Among 11 crystals that contain antimony, a crystal with a minimum direct gap of 0.26 eV, within 0.03 eV, was sought. Candidates were calculated one after another with rev-vdW-DF2 in VASP.

Values of the mean nearest-neighbour distance, taken from earlier calculations, were available for all candidates and are listed below.

```
candidate,mean nearest-neighbour distance (Å)
ScGe2SbTe5 (P3m1),2.932
Bi3SbTe6 (R3m),3.105
Sb2S3 (C2/m),2.526
Tl6SbPO6 (Cm),2.105
Sb2TeO2 (R3m),2.496
BiSbS3 (P3m1),2.750
GeSb2Te4 (R-3m),3.008
GeSb2S4 (R3m),2.661
Sb2TeSe2 (R3m),2.932
SbSCl (Pnma),2.629
BiSbTe2S (Cm),2.913
```

Among crystals that contain antimony, a larger mean nearest-neighbour distance had mostly gone with a smaller minimum direct gap in earlier results, and the candidates were chosen accordingly.

The first candidate, Sb2TeSe2, gave a minimum direct gap of 0.32 eV. A result that high called for a larger mean nearest-neighbour distance. The next candidate, GeSb2Te4, with a mean nearest-neighbour distance of 3.008 Å, gave 0.25 eV. The result matched the target of 0.26 eV within the tolerance, so this crystal was the one sought.